# Search over thickness of a film with (001) faces for a target minimum direct gap in SiGeN2O (P2_1)

This section determines the thickness of a film with (001) faces that gives SiGeN2O (P2_1) a minimum direct gap of 2.847 eV, within 0.010 eV, from LDA calculations in CP2K. The geometries stem from an earlier relaxation at the PBEsol level. The available settings are limited to 4.8, 9.6, 14.4 and 19.2 Å.

The search begins at 9.6 Å, which gives 2.996 eV. The value exceeds the target. To find the direction, we run a second calculation at 14.4 Å, which gives 3.054 eV. The change goes the wrong way, so the next run uses 4.8 Å, on the other side, and gives 2.848 eV. The result meets the target of 2.847 eV within the tolerance, so the search stops after three runs.